Which pressure gives Mg2GeSnO6 (R3) a volume per atom of 10.412 Å³, within 0.020 Å³? To find out, we ran PBEsol calculations in the unnamed code at several settings. We were able to run the calculations at 0, 2, 4 and 8 GPa, and at no other settings.

The initial setting is 4 GPa, and it gives 10.286 Å³. With the value too low, the choice of the next setting follows from the fact that pressure lowers the volume per atom. Accordingly, 2 GPa is tried next, and it yields 10.408 Å³. The result is close enough to the target of 10.412 Å³, and the search stops after two runs.